The question was which of 10 crystals that contain iron had a density of states near the Fermi level of 1.00 states/eV per atom, within 0.03 states/eV per atom. We calculated the density of states near the Fermi level one candidate at a time, with PBEsol in VASP.

We started from earlier results. The table gives the mean nearest-neighbour distance for each candidate.

\begin{tabular}{lr}
\hline
candidate & mean nearest-neighbour distance (Å) \\
\hline
SrCdFeBi (I4/mmm) & 2.934 \\
FeGe2Te2Se (P3m1) & 2.753 \\
Sc2AlFeO6 (Fm-3m) & 1.956 \\
MnFe3Co2 (P-3m1) & 2.418 \\
VFeSi (half-Heusler) & 2.334 \\
CdFeSO (R3m) & 2.299 \\
CeFeRu (Imma) & 2.607 \\
Fe2NiCu (R-3m) & 2.478 \\
Fe3Ni3Sn2 (P-6m2) & 2.514 \\
FeNiPdPt (R3m) & 2.526 \\
\hline
\end{tabular}

For crystals that contain iron, earlier data linked mean nearest-neighbour distance and density of states near the Fermi level. A larger mean nearest-neighbour distance mostly came with a higher density of states near the Fermi level. That guided which candidate we tried.

We started with Fe3Ni3Sn2. It gave 0.84 states/eV per atom. The value fell short, so we moved to a larger mean nearest-neighbour distance. CeFeRu, at 2.607 Å, gave 1.37 states/eV per atom. A straight line through the last two results put the target at a mean nearest-neighbour distance of about 2.542 Å. Of the crystals left, FeNiPdPt came nearest, with 2.526 Å. It gave 1.00 states/eV per atom. That was within the tolerance, so this crystal was the one sought. No more crystals were tried.